Among 12 crystals of four elements, we look for a mean nearest-neighbour distance of 2.0027 Å, within 0.0400 Å. Calculations with PBE in VASP 6.6.1 handle one candidate at a time. The following table lists the known mean atomic mass of each candidate:

```
candidate           mean atomic mass (u)
Al12SbAs9P2 (Pm)                      49
InCdAgSb2 (Cmc2_1)                   116
HfTi2SnO8 (P3m1)                      43
AuBiSeS (R3m)                        129
CaMgHN (I-4m2)                        20
Mg2Hg3Te4S (Cm)                      119
Lu2AlGaO6 (R3)                        54
Ce4Cu2AuPd (Pmmm)                    124
SrHf2PbO6 (Pmm2)                      75
BaPbPI (Pmm2)                        126
Ag5PS4Cl2 (Amm2)                      64
CsAlSO (Pmm2)                         52
```

Earlier results for crystals of four elements show a pattern. Those with a higher mean atomic mass mostly have a larger mean nearest-neighbour distance. That helps steer the search.

We start with BaPbPI. The calculation gives 2.9994 Å. That is too high, so the next candidate should have a lower mean atomic mass. The choice is HfTi2SnO8, whose mean atomic mass is 43 u. It gives 1.8458 Å. Drawing a straight line through the last two results suggests a mean atomic mass of about 54 u. Next is Lu2AlGaO6, which comes nearest with 54 u. It returns 1.9780 Å. That makes this crystal the answer. It took three runs to find it.